Using PBEsol in SIESTA 5.4.2, we seek the strain along [100] under uniaxial stress for which the volume per atom of Al2GaIn3N6 (Cm) comes to 13.195 Å³, allowing a tolerance of 0.010 Å³. Because the runs could be performed only at -3, -2, -1 and 0 %, the search for the wanted value is restricted to these settings.

The first run, at -1 %, gives 13.169 Å³. The value so far was too low. Because stretching a crystal usually gives it more volume, the next run used 0 %, which gave 13.227 Å³. The search ended without a match. The target of 13.195 Å³ lies between the results for -1 % and 0 %, which are adjacent among the available settings, yet both miss it by more than the tolerance. The nearest result is 13.169 Å³, for -1 %, and linear interpolation places the target at about -0.6 %.